### Which of the films with (11-20) faces that contain phosphorus has the wanted electron affinity

Which of the 11 films with (11-20) faces that contain phosphorus has an electron affinity of 3.451 eV, within 0.070 eV? We calculate the electron affinity of one candidate after another with PBE0@PBE in GPAW 26.7.0. All structures had been relaxed with PBE before the properties were calculated with a different method. The following table gives the band gap of every candidate, as found in earlier calculations.

```
candidate,crystal structure,film,band gap (eV)
GaInAsP(11-20),P3m1,8.3 Å,2.62
Li2ZnCdP2(11-20),R3m,8.4 Å,2.46
AlGa2As2P(11-20),P3m1,4.0 Å,3.23
Al2GaAsP2(11-20),P3m1,5.9 Å,1.79
GaP(11-20),R-3m,3.9 Å,2.06
Ga2AsP(11-20),R3m,6.0 Å,1.67
AlP(11-20),wurtzite,3.9 Å,3.72
AlGaInP3(11-20),P3m1,4.0 Å,3.48
BaMg2P2(11-20),P-3m1,8.8 Å,2.85
Mg2PBr(11-20),R3m,16.9 Å,2.26
GaInP2(11-20),R3m,8.1 Å,2.72
```

Earlier results for films with (11-20) faces that contain phosphorus show that those with a larger band gap mostly have a smaller electron affinity, and we use this to guide the choice of the next candidate.

The first candidate is Ga2AsP(11-20), whose electron affinity comes out at 4.263 eV.

The result is too high, so we pick Li2ZnCdP2(11-20), which has a larger band gap of 2.46 eV. Its calculation gives 2.551 eV.

The linear estimate from the last two results is a band gap of roughly 2.04 eV. Among those left, GaP(11-20), at 2.06 eV, is nearest, and its calculation gives 3.719 eV.

A straight line through the last two results puts the target at a band gap of about 2.15 eV. Of the candidates left, Mg2PBr(11-20) comes nearest with 2.26 eV, and it gives 3.661 eV.

After four runs, the search stops without finding the crystal it was meant to find. The rule behind the search and the values obtained so far place the wanted band gap between 2.26 eV and 2.46 eV, but no remaining candidate has a band gap in that range. Of the crystals computed, Mg2PBr(11-20) came closest, with 3.661 eV.